The task: among 9 crystals that contain cadmium, find a crystal with an effective electron mass of 0.15 mₑ, within 0.01 mₑ. Elk 10.4.9 with PBE calculates one candidate after another. Before these calculations, the crystal structures were relaxed with PBEsol.

The table below lists the band gap of every candidate, taken from earlier calculations.

```
candidate,band gap (eV)
CaCd2As2 (P-3m1),0.354
Mg2ZnCdTe4 (P-4m2),1.550
MgCdSeS (P3m1),1.755
MgZnCdTe3 (P3m1),1.105
CdZnS2 (P-4m2),1.502
BaCdF4 (R-3m),3.986
MgCdTe2 (P-4m2),1.529
MgZnCdS3 (P3m1),1.812
CdSe (wurtzite),0.651
```

Among crystals that contain cadmium, a larger band gap mostly goes with a larger effective electron mass, as earlier results show. The search uses this to choose its candidates.

A first calculation for CaCd2As2 yields 0.04 mₑ. The result lies below the target. We therefore turn to CdZnS2, whose band gap of 1.502 eV is larger, and obtain 0.15 mₑ. So the search ends here, with the crystal it looks for.